## Finding the biaxial strain in its plane at which Bi2Sb4Te6Se3 (single layer) reaches a given ionisation energy

For Bi2Sb4Te6Se3 (single layer), the biaxial strain in its plane was sought at which the ionisation energy equalled 5.66 eV to within 0.01 eV. The runs used HSE06 in VASP 6.6.1. Structural relaxation had been done earlier with PBE, and those structures were used as input. The workflow allowed runs at 0, +1, +2 and +4 % and at no other settings.

The search began at 0 %, which gave 5.45 eV.

A value that was too low came from the first run, which had used the setting at the end of the range. The search therefore continued with +2 % on the only side left, and this run gave 5.56 eV.

From the last two runs, a linear estimate placed the target near +3.8 %. The nearest available setting, +4 %, gave 5.66 eV.

This value was accepted as within the tolerance, which ended the search.